The target is a volume per atom of 11.259 Å³ (within 0.010 Å³) for MnFe3Co2 (P4/mmm). Calculations with PET-OMat-S in UPET locate the required biaxial strain in the (001) plane. Runs are available at -3, -2, -1 and 0 % and at no intermediate values.

A first calculation at 0 % returns 11.350 Å³. Physical reasoning sets the next step: stretching a crystal usually gives it more volume. As the value is too high, the search continues at −2 % and obtains 11.172 Å³. Next comes −1 %, the setting closest to the linear estimate of about −1.0 %. It gives 11.258 Å³. The result agrees with the target of 11.259 Å³ within the tolerance, and the search is complete.